We search for the biaxial strain in the (11-20) plane that brings the in-plane stress of Y2ScInN4 (R3m) to -3.9 GPa within 0.9 GPa, using PET-MAD-S 1.6+D3(BJ) in UPET. We can run calculations only at -2.4, -1.2, +1.2 and +2.4 %.

The first run, at -2.4 %, gives -9.5 GPa.

The current result is too low, and more stretching needs more tensile stress. The search therefore tries -1.2 % next and obtains -4.5 GPa.

This is close enough to -3.9 GPa to meet the tolerance, so no further runs follow.